**Searching crystals that contain cadmium for a target shear modulus**

Among 13 crystals that contain cadmium, the aim is to find a crystal with a shear modulus of 28.57 GPa, within 2.00 GPa. The calculations use MACE-MPA-0+D3(BJ) in MACE and treat one candidate at a time. Earlier calculations give the following formation energy for each of the candidates.

```json
[
  {"candidate": "Zn2Cd2Te3Se", "structure": "R3m", "formation energy (eV/atom)": -0.380},
  {"candidate": "Mg2ZnCd5O8", "structure": "Pm", "formation energy (eV/atom)": -1.599},
  {"candidate": "Mg2CdSeS2", "structure": "Cmc2_1", "formation energy (eV/atom)": -1.169},
  {"candidate": "Mg2Zn3Cd3O8", "structure": "Pm", "formation energy (eV/atom)": -1.704},
  {"candidate": "ZnBe6CdO8", "structure": "Imm2", "formation energy (eV/atom)": -2.307},
  {"candidate": "SrCd2O3", "structure": "Immm", "formation energy (eV/atom)": -1.742},
  {"candidate": "MgAl4CdO8", "structure": "F-43m", "formation energy (eV/atom)": -2.909},
  {"candidate": "MgZn3CdO5", "structure": "R3m", "formation energy (eV/atom)": -1.712},
  {"candidate": "ZnGa4CdO8", "structure": "F-43m", "formation energy (eV/atom)": -1.919},
  {"candidate": "CdHg4Te5", "structure": "Imm2", "formation energy (eV/atom)": -0.147},
  {"candidate": "CdCu2SnO4", "structure": "C2/m", "formation energy (eV/atom)": -1.168},
  {"candidate": "BeCd3Se2S2", "structure": "Cmm2", "formation energy (eV/atom)": -0.667},
  {"candidate": "Cd3S3O10", "structure": "P2_1", "formation energy (eV/atom)": -1.491}
]
```

Since earlier results for crystals that contain cadmium show that those with a higher formation energy mostly have a lower shear modulus, the formation energy of each candidate offered a guide to where its shear modulus would lie.

For the first candidate, BeCd3Se2S2, the calculated shear modulus is 19.20 GPa. This is too low, so a crystal with a lower formation energy is next: CdCu2SnO4, whose formation energy is -1.168 eV/atom. It gives 29.49 GPa. The crystal therefore meets the condition, and no further candidates need to be checked.